Among 12 crystals of space group C2, I wanted to find one with a band gap of 1.3 eV, allowing 0.2 eV. Rather than calculating all of them, I computed the band gap with r2SCAN+rVV10 in VASP for one candidate after another. I did not relax the structures with the method used for the properties but beforehand, with PBE. The candidates and their known mean atomic masses are as follows.

| candidate | mean atomic mass (u) |
|---|---|
| SiGe2SnS8 | 45.7 |
| HfSi3O8 | 32.6 |
| GeSnO4 | 42.6 |
| Cd4P6ICl | 66.5 |
| YScTa2O8 | 52.0 |
| Nb4AsP3 | 67.4 |
| LuYTa2O8 | 62.8 |
| NaLiTaNbO6 | 40.0 |
| LaYTa2O8 | 59.8 |
| ZrHf2CN2 | 81.4 |
| SiGe3S8 | 41.9 |
| HfSn3O8 | 55.2 |

To choose among the candidates, I rely on a trend seen in earlier results for crystals of space group C2: where the mean atomic mass is higher, the band gap is mostly smaller.

For LuYTa2O8, the first candidate, I obtain 4.5 eV. Too high. The next choice is therefore ZrHf2CN2, with a higher mean atomic mass of 81.4 u. Its result is 0.0 eV. This is too low, so I turned to a crystal with a lower mean atomic mass: Nb4AsP3, whose mean atomic mass is 67.4 u. It gives 0.0 eV. Since the value falls short of the target, the next candidate should have a lower mean atomic mass. I chose Cd4P6ICl (66.5 u) and obtained 1.4 eV. The search is over: this is the crystal that meets the target of 1.3 eV.